We have been working through 11 crystals of three elements to find one with a longitudinal speed of sound of 4.3 km/s, within 0.2 km/s, by calculating the longitudinal speed of sound of each candidate in turn with PET-OMat-S in UPET.

As a starting point, the volume per atom of each candidate, obtained in earlier calculations, is given in the table below.

| candidate | structure | volume per atom (Å³) |
|---|---|---|
| In2AsP | Pmn2_1 | 28.00 |
| Mn2ZnCd | P4/mmm | 15.50 |
| MnFe6Pt | Cmmm | 12.07 |
| Tl2GeTe | I-42d | 36.93 |
| SrGaSi | Pmma | 24.12 |
| AlFeCo2 | P4/mmm | 11.55 |
| CaTlF3 | cubic perovskite | 18.37 |
| Hg2SeS | I-42d | 28.85 |
| Zr4CN3 | Pm-3m | 12.36 |
| Y3HfN4 | Cmmm | 13.75 |
| Si4Ge5Sn | I-4 | 23.25 |

Earlier results for crystals of three elements show that those with a larger volume per atom mostly have a lower longitudinal speed of sound, and this was used to guide the choice of candidates. A first calculation, for SrGaSi, yielded a longitudinal speed of sound of 4.7 km/s. That was higher than wanted, so the search continued with Hg2SeS, which has a larger volume per atom at 28.85 Å³. Its result was 3.0 km/s. This is too low, so we turned next to a crystal with a smaller volume per atom, namely In2AsP, whose volume per atom is 28.00 Å³. It gave 4.3 km/s. The search therefore stopped with this crystal as the one being looked for.